At which biaxial strain in the (001) plane does the mean nearest-neighbour distance of HfTiPb2O6 (P4mm) reach 2.044 Å, within 0.002 Å? Calculations with LDA in VASP are used to answer this. Calculations are available at -1.5, 0, +1.5 and +3 % and at no other settings.

The search opens with a run at +3 %, which gives 2.053 Å. So far the result is too high. It is known that stretching a crystal usually moves its atoms apart, and this points the search toward 0 %. The value there is 2.032 Å. Fitting a straight line to the last two runs gives an estimate of about +1.7 % for the target. With +1.5 % as the nearest available setting, the result is 2.043 Å. This lies within the tolerance of the target, and the search ends after three runs.